At which share of Cl replaced by Br does the mean nearest-neighbour distance of CsCl (CsCl type) reach 3.5235 Å, within 0.0070 Å? To answer this I ran calculations with PET-OMAD-S in UPET. Please keep in mind that the runs are restricted to 0, 33.3, 66.7 and 100 %.

At 33.3 %, the first calculation gave 3.5353 Å.

Since the value was too high and the direction was not yet known, I made a second run at 66.7 %, obtaining 3.5965 Å.

That moved away from the target, so I turned to 0 %, on the other side, which gave 3.5188 Å.

With this result the target is met within the tolerance, after three runs.